Lattice parameter c of Hg2TeSe (R3m) as a function of pressure

The pressure at which the lattice parameter c of Hg2TeSe (R3m) reaches 21.7212 Å, within 0.0400 Å, is sought by calculations with PBEsol in VASP 6.6.1. Runs are possible only at the following settings: 0, 1.5, 3 and 6 GPa.

At 0 GPa, a value of 21.9407 Å is obtained in the first run. The value obtained so far is too high. Since pressure usually shortens the lattice parameters, 3 GPa was run next, and 21.5414 Å was obtained. A straight line through the last two runs reaches the target at about 1.6 GPa. The nearest available setting, 1.5 GPa, gives 21.7270 Å. This is within the tolerance, and the search ends after three runs.